## The density of crystals that contain oxygen: a targeted search

Calculations with PBEsol in the unnamed plane-wave code are used to identify which of 12 crystals that contain oxygen has a density of 4.9 g/cm³, within 0.1 g/cm³. The candidates are treated one at a time. The known mean atomic masses of the candidates are listed in the table below.

| candidate | mean atomic mass (u) |
|---|---|
| Ba2CaNb4PbO12 (I4/mmm) | 54.3 |
| BaSrZrHfO6 (P4_2/mmc) | 59.1 |
| LiTaTeO6 (Imma) | 45.7 |
| AlBiO3 (P6_3/mmc) | 56.8 |
| Mn3O4 (Fd-3m) | 32.7 |
| ScGaO3 (Pmn2_1) | 32.5 |
| VWO4 (I-4m2) | 49.8 |
| ZnTe2O5 (Pbcn) | 50.1 |
| BaCa3Nb2Al2O12 (I4mm) | 34.5 |
| Ba3Ta2O8 (R-3m) | 69.4 |
| YTaO4 (P2_1) | 55.6 |
| CrPtO2 (C2/m) | 69.8 |

The choice is guided by earlier results for crystals that contain oxygen, in which those with a higher mean atomic mass mostly also have a higher density.

The first crystal calculated is YTaO4, with the result 7.9 g/cm³. As the value exceeds the target, the next candidate is chosen with a lower mean atomic mass. This is Mn3O4 (32.7 u), which yields 5.5 g/cm³. The result lies above the target. Moving to a lower mean atomic mass, the next candidate is ScGaO3, at 32.5 u, and it gives 4.9 g/cm³. The search is complete, since this crystal meets the target, 4.9 g/cm³.